Which of 11 crystals that contain gallium has a minimum direct gap of 1.09 eV, within 0.10 eV? Candidates are run in turn with r2SCAN in VASP. Earlier calculations give the following values of mean nearest-neighbour distance for the candidates.

| candidate | structure | mean nearest-neighbour distance (Å) |
|---|---|---|
| NaGaS2 | I-42d | 2.403 |
| Ga5As2P3 | C2 | 2.379 |
| AlGa2Sb3 | Pm | 2.660 |
| KGaF4 | I-4m2 | 1.950 |
| Ga2B3As5 | R3m | 2.147 |
| GaTlS2 | I4/mcm | 2.509 |
| AlGaIn2S6 | P1 | 2.276 |
| Sc2AlGa3N6 | P2/m | 2.123 |
| Al3GaH12 | R-3m | 1.713 |
| Al5GaAs6 | P3m1 | 2.457 |
| ScGa2InO6 | R3 | 1.973 |

In earlier results for crystals that contain gallium, mean nearest-neighbour distances and minimum direct gaps mostly moved in opposite directions: a larger mean nearest-neighbour distance, a smaller minimum direct gap. This trend guides the selection here.

KGaF4 is calculated first and gives 6.14 eV. This is too high, so a crystal with a larger mean nearest-neighbour distance is next: AlGa2Sb3, with 2.660 Å. It gives 0.69 eV. A straight line through the two latest points meets the target near a mean nearest-neighbour distance of 2.608 Å, so GaTlS2 (2.509 Å) is chosen. Result: 1.04 eV. The search ends here with this crystal. Total: three runs.